Using VASP 6.6.1 with PBEsol, we locate the biaxial strain in the (001) plane at which Cs3AuGe4 (Pmmn) reaches a density of 5.24 g/cm³ to within 0.02 g/cm³. The available settings are limited to -1.2, 0, +1.2 and +2.4 %.

The search begins at -1.2 %, which gives 5.35 g/cm³.
So far the result is too high. From physics, stretching a crystal usually lowers its density. This points to +1.2 %, and the run gives 5.13 g/cm³.
The last two runs define a straight line that meets the target at about 0.0 %. We therefore calculate at 0 %, the nearest option, which gives 5.24 g/cm³.
This value is within the tolerance, which ends the search.